Picking out one of the point defects in crystals that contain antimony with a given change in volume per atom

The task is to find, among 11 point defects in crystals that contain antimony, a crystal with a change in volume per atom of -2.1 %, to within 0.1 %, calculating one candidate at a time with PBE+D3(BJ) in VASP. Each candidate's distance to the site's neighbours is already known from earlier calculations, and the table below lists them:

```
candidate      crystal structure                      defect  mean distance to neighbours (Å)
ScSbTe2Se                    R3m   P-doped, cell of 35 atoms                           2.5359
Bi5Sb3                       R3m  Pb-doped, cell of 32 atoms                           3.1079
Bi3SbTe4Se2                  R3m  Mn-doped, cell of 30 atoms                           2.8360
Sc2BiSbTe2Se4                 P1   S-doped, cell of 30 atoms                           2.6674
YBi2SbS6                      Cm                    8.33% Br                           3.0833
Sb4Te3Se3                    P-1   S-doped, cell of 30 atoms                           2.9498
BiSbTe2                     P3m1  As-doped, cell of 36 atoms                           2.8161
In2Sb2Te5Se                   Cm                      20% Bi                           3.1043
BiSb3Te4S2                    Cm  In-doped, cell of 30 atoms                           2.6249
Bi2Sb2Te3S3                  R3m  Sn-doped, cell of 30 atoms                           2.8226
BiSbTe2S                     R3m                    14.3% Pb                           2.8735
```

We lean on earlier results for point defects in crystals that contain antimony here, which show that those with a larger distance to the site's neighbours mostly also have a larger change in volume per atom.

The first calculation is for Sn-doped Bi2Sb2Te3S3, and the result is -1.1 %. We're above the target, so we pick S-doped Sc2BiSbTe2Se4, whose distance to the site's neighbours of 2.6674 Å is smaller. That gives -1.0 %. Contrary to the rule of thumb, S-doped Sc2BiSbTe2Se4 ends up further from the target. Clearly more than the distance to the site's neighbours matters, but the search continues. We're above the target, so we pick P-doped ScSbTe2Se, whose distance to the site's neighbours of 2.5359 Å is smaller. That gives -2.1 %. So this is the crystal we were looking for.